Which of 14 crystals of space group P2/m has a transverse speed of sound of 2.84 km/s, within 0.10 km/s? To find out, the transverse speed of sound was calculated for one candidate after another with PET-MAD-S 1.6 in UPET.

The following table shows the mean nearest-neighbour distance of each candidate, which was obtained in earlier calculations.

```
candidate     mean nearest-neighbour distance (Å)
HfTiNb2N4                                  2.1733
Ti8CN3                                     2.0798
TaNbMo2                                    2.7786
TaMo3N4                                    2.1881
LuScF6                                     2.1339
Au2PdPt                                    2.8276
CaCuAuSn2                                  2.7620
Ti4Si3Ge                                   2.6037
TiCrRu2O8                                  1.9098
HfNbMo2N4                                  2.2067
Nb3WO8                                     1.9971
HfTiRu2O8                                  1.9832
RuOsAs4                                    2.4589
Ge2Sn4Te3Se3                               3.0187
```

In earlier results for crystals of space group P2/m, the mean nearest-neighbour distance and the transverse speed of sound mostly move in opposite directions, with a larger mean nearest-neighbour distance going with a lower transverse speed of sound, and this guided the choice. For the first candidate, Ti8CN3, the transverse speed of sound is 4.99 km/s. As this is too high, a crystal with a larger mean nearest-neighbour distance was needed, and Au2PdPt, at 2.8276 Å, gives 1.42 km/s. Based on a straight line through the last two results, the mean nearest-neighbour distance needed is about 2.5302 Å. The closest remaining candidate is RuOsAs4 (2.4589 Å), giving 3.55 km/s. A linear estimate based on the last two results suggests a mean nearest-neighbour distance of about 2.5818 Å. Of the remaining crystals, Ti4Si3Ge (2.6037 Å) lies nearest to this, and its result is 2.86 km/s. The result is within the tolerance of the target, which means this is the crystal being looked for. The search took four runs.